**Determination of the share of Sn replaced by Pb at which SiGe2Sn (Cm) attains a target lattice parameter b**

The question addressed was at which share of Sn replaced by Pb the lattice parameter b of SiGe2Sn (Cm) attains 4.1448 Å, within 0.0030 Å. It was answered by PET-OMAD-S calculations performed with UPET 0.3.1. No runs can be carried out except at 0, 33.3, 66.7 and 100 %.

A first calculation was made at 33.3 %, yielding 4.1235 Å. The first value lies below the target. To establish which way to proceed, a second run was carried out at 100 %. The result was 4.1602 Å.

The last two results, joined by a straight line, place the target at about 72 %. At 66.7 %, the nearest setting available, 4.1439 Å was obtained. This lies within the tolerance, and the search is ended.